Tuning the maximum zone-centre vibration frequency of MgO (rock salt) by share of Mg replaced by Zn

The target is a maximum zone-centre vibration frequency of 530.58 cm⁻¹ for MgO (rock salt), with a tolerance of 4.00 cm⁻¹. The setting varied is the share of Mg replaced by Zn. Each run uses r2SCAN in the unnamed plane-wave code. Runs were possible only at the settings 0, 25, 50, 75 and 100 %.

At 100 %, the calculation yields 474.74 cm⁻¹.
Since the first setting lies at one end of the range, a result that is too low leaves only one side open. The search moves to 50 %. This run gives 514.40 cm⁻¹.
The last two runs suggest, on a straight line, a setting of about 30 %. The closest available choice is 25 %, which gives 532.17 cm⁻¹.
This is close enough to the target value of 530.58 cm⁻¹. The search therefore ends.

For reference, every run from this screening is given below. The rows follow the order of execution.

| share replaced (%) | max. vibration at Γ (cm⁻¹) |
|---|---|
| 100 | 474.74 |
| 50 | 514.40 |
| 25 | 532.17 |